Among 16 crystals that contain tin, I'm looking for one whose minimum direct gap comes to 2.1 eV, within 0.1 eV. Method: LDA in CP2K 2026.2, one candidate per run. We already have the volume per atom for all candidates from earlier calculations:

```
candidate         volume per atom (Å³)
ScInSiSnO7 (P1)                  12.62
GeSnC14 (P-4m2)                   7.29
CdSnO3 (C2/m)                    13.41
SnBi4Te7 (P-3m1)                 32.64
Ge4SnTe4Se (R3m)                 25.98
CsSnAs (P6_3mc)                  33.54
Cd2Sn2AsP3 (C2)                  25.02
GeSnO3 (Amm2)                    12.82
SiSnC2 (P-4m2)                   12.45
SnSiO4 (C2)                      16.47
ZnSnO2 (Cm)                      15.49
Si4GeSn (P3m1)                   21.93
Si3Sn (Cmcm)                     22.53
Ge2SnS3 (P3m1)                   20.31
Si4GeSn (I-4m2)                  21.86
SnC (P-6m2)                      18.39
```

Among crystals that contain tin, a larger volume per atom has mostly gone with a smaller minimum direct gap in earlier results, so the search uses that as a guide.

1. Candidate 1 is Si4GeSn (P3m1), with a minimum direct gap of 0.3 eV.
2. The result is below the target, so the next candidate should have a smaller volume per atom. GeSnC14 has 7.29 Å³ and comes out at 2.1 eV.

This result fits, so this crystal is the answer and the search ends.